Which of 9 crystals that contain oxygen has a band gap of 4.27 eV, within 0.20 eV? We calculate the band gap for one candidate at a time, with PBE in VASP.

The table below lists the formation energy of every candidate, taken from earlier calculations.

| candidate | formation energy (eV/atom) |
|---|---|
| Cr2MoO9 (Cmmm) | -1.4593 |
| SrRuO3 (I4/mcm) | -1.8048 |
| NaLiTa2O6 (P4/mmm) | -2.6170 |
| CsLiNb2O6 (R3) | -2.5702 |
| Na2CuSbO4 (P-6m2) | -1.0783 |
| HfSiO4 (Fmmm) | -3.0269 |
| MnZnSb2O7 (C2) | -1.3117 |
| Hf4Si2GeSnO16 (P-4m2) | -2.8186 |
| KLaO2 (R-3m) | -2.6734 |

Among crystals that contain oxygen, a higher formation energy mostly goes with a smaller band gap, according to earlier results. This helps us choose. Starting with CsLiNb2O6, we get a band gap of 3.96 eV. Since the value is too low, the next candidate has a lower formation energy: KLaO2 with -2.6734 eV/atom, giving 3.87 eV. Against the rule of thumb, KLaO2 took us away from the target. The formation energy alone does not decide the result, so the search goes on. Since the value is too low, the next candidate has a lower formation energy: Hf4Si2GeSnO16 with -2.8186 eV/atom, giving 3.52 eV. This is a step in the wrong direction: Hf4Si2GeSnO16 breaks the rule of thumb. More than formation energy matters here, and we keep looking. Since the value is too low, the next candidate has a lower formation energy: HfSiO4 with -3.0269 eV/atom, giving 4.25 eV. So this is the crystal we wanted, found after four runs.